### Finding a wanted lattice parameter b among crystals of space group P2/m that contain iodine

The task is to identify, from 10 crystals of space group P2/m that contain iodine, a crystal whose lattice parameter b equals 4.517 Å within 0.030 Å. I proceed candidate by candidate, calculating the lattice parameter b with PET-OMat-S+D3(BJ) in UPET.

The table below gives the mean atomic mass of every candidate, which was known before the search began.

| candidate | mean atomic mass (u) |
|---|---|
| GaCuI4 | 106.8 |
| MgAlSe2I | 67.2 |
| ScAgI4 | 110.1 |
| MgInSe2I | 84.8 |
| MgScSe2I | 70.8 |
| MgPb3I8 | 138.4 |
| CaCdI4 | 110.0 |
| SnPbI4 | 138.9 |
| K8SnPbI12 | 98.2 |
| MgGaSe2I | 75.8 |

My choice is guided by earlier results for crystals of space group P2/m that contain iodine, in which those with a higher mean atomic mass mostly also show a larger lattice parameter b.

The search starts with CaCdI4. Its lattice parameter b is 4.329 Å. As the value is too low, I went on to MgPb3I8, whose mean atomic mass of 138.4 u is higher. The calculation gives 4.400 Å. The result is below the target. Moving to a higher mean atomic mass, I took SnPbI4, at 138.9 u, which gives 4.514 Å. This is the crystal I was looking for, so the search ends here, after three runs.